Our task is to find, among 10 crystals of three elements, a crystal whose bulk modulus equals 64.52 GPa within 5.00 GPa. Calculations with PBEsol in VASP are carried out for one candidate at a time.

We begin from the values of volume per atom found in earlier calculations, which are given for each candidate in the table.

| candidate | structure | volume per atom (Å³) |
|---|---|---|
| BaSnO3 | cubic perovskite | 14.037 |
| AlIn2N3 | P-3m1 | 11.140 |
| AlBSb2 | R3m | 23.448 |
| LaAlHg2 | Heusler | 23.585 |
| Na3AsS4 | I-43m | 21.320 |
| SrNiO2 | P4/mmm | 12.594 |
| Ag2BrCl | P4/mmm | 21.556 |
| Ga4SbAs3 | P3m1 | 24.132 |
| Li2GaPd | F-43m | 13.569 |
| Hf2NiRu | P4/mmm | 15.964 |

Among crystals of three elements, a larger volume per atom has mostly gone together with a lower bulk modulus in earlier results. We use this tendency to choose among the candidates.

1. The first calculation, for Hf2NiRu, yields a bulk modulus of 181.07 GPa.
2. The value lies above the target, which points to a crystal with a larger volume per atom. For Ga4SbAs3, with 24.132 Å³, the result is 63.33 GPa.

This crystal is therefore the one sought, and the search ends here.